### Ga5As2P3 (R3m): finding the right biaxial strain in the (0001) plane for a target volume per atom

This search looks for the biaxial strain in the (0001) plane that brings the volume per atom of Ga5As2P3 (R3m) to 22.824 Å³ (tolerance 0.040 Å³). Calculations use GFN1-xTB in tblite. The available settings are limited to -2.25, -1.5, -0.75 and 0 %, and the answer must be sought among these.

First run at 0 %: 23.050 Å³. The value so far is too high. Since stretching a crystal usually gives it more volume, the next run uses -1.5 %, which gives 22.548 Å³. A straight line through the last two runs hits the target at about -0.68 %. The nearest available setting is -0.75 %, which gives 22.798 Å³. That is within the tolerance, so the search stops here after three runs.